Target: a Fermi velocity of 5.770 ×10⁵ m/s (tolerance 0.010 ×10⁵ m/s) for InFeCo2 (Heusler), adjusted through the pressure. Method: PBEsol, VASP 6.6.1. The computed settings are restricted to 0, 3, 6 and 9 GPa.

A first run was made at 0 GPa. It gives 5.653 ×10⁵ m/s.
An end setting was used first and its value is too low. Only one side is left to search, and 6 GPa comes next, with 5.831 ×10⁵ m/s.
A linear estimate based on the last two runs gives about 3.9 GPa. Of the available settings, 3 GPa is closest. It yields 5.765 ×10⁵ m/s.
This is within the tolerance, and the search ends after three runs.